Which of 9 crystals of space group C2/m that contain selenium has a Debye temperature of 185.95 K, within 5.00 K? The Debye temperature is calculated for one candidate at a time, with PET-OMat-S in UPET.

Earlier calculations give the volume per atom for every candidate. These values are listed here.

```
candidate    volume per atom (Å³)
Mg6Te5Se                     25.7
Ba5SeS4                      34.4
Ta3NbSe8                     22.8
Mg6TeSe5                     21.9
Ge6Te3Se2S                   24.5
Sn6Te3Se2S                   29.7
Pb6Te3Se2S                   32.1
Mg3Sn2PbSe6                  24.8
AlGaSe3                      23.1
```

Known trend for crystals of space group C2/m that contain selenium: as volume per atom rises, Debye temperature mostly falls. The choice of candidates follows this. The first candidate is AlGaSe3. Its Debye temperature comes out as 288.08 K. That is too high. Next comes a crystal with a larger volume per atom: Sn6Te3Se2S, at 29.7 Å³. It gives 195.71 K. Too high. So the next pick has a larger volume per atom. Pb6Te3Se2S, with 32.1 Å³, gives 167.39 K. No crystal found. Expected volume per atom: between 29.7 Å³ and 32.1 Å³, going by the results and the rule used to guide the search. No candidate left to try lies in that interval. Best result was Sn6Te3Se2S, with 195.71 K.